For NaBiO2 (P4mm), we need the pressure at which its minimum direct gap comes to 1.074 eV within 0.020 eV. We find it with PW91 runs in SIESTA 5.4.2. The structures had been relaxed beforehand with PBE. We can run at 0, 2.5, 5 and 7.5 GPa only.

A first run at 0 GPa returns 1.511 eV.
Starting from an extreme setting left just one direction open once the first value proved too high. Next in line is 5 GPa, which yields 1.108 eV.
Going further in the same direction, 7.5 GPa returns 1.022 eV.
Neither 5 GPa nor 7.5 GPa, which are neighbours among the available settings, gives a result within the tolerance, although 1.074 eV lies between the two. Of these, 5 GPa is closer, with 1.108 eV. A linear estimate places the target near 6.0 GPa.

All runs, in the sequence in which they were carried out, are collected here.

```
pressure (GPa)  minimum direct gap (eV)
0                                 1.511
5                                 1.108
7.5                               1.022
```